### BaHfN2 (R3m): biaxial strain in the (0001) plane required for a given volume per atom

Task: find the biaxial strain in the (0001) plane that brings the volume per atom of BaHfN2 (R3m) to 19.03 Å³ (tolerance 0.07 Å³). Method: PBEsol, program: VASP 6.6.1. Runs can be carried out at -2.4, -1.2, 0, +1.2 and +2.4 % and at no other setting.

Starting at 0 % gives 19.37 Å³. The last result is too high, and stretching a crystal usually gives it more volume. Accordingly, -1.2 % is tried next. It yields 19.02 Å³. The tolerance is met, so no further run is needed. An exact value of 19.03 Å³ corresponds, by interpolation, to about -1.17 %.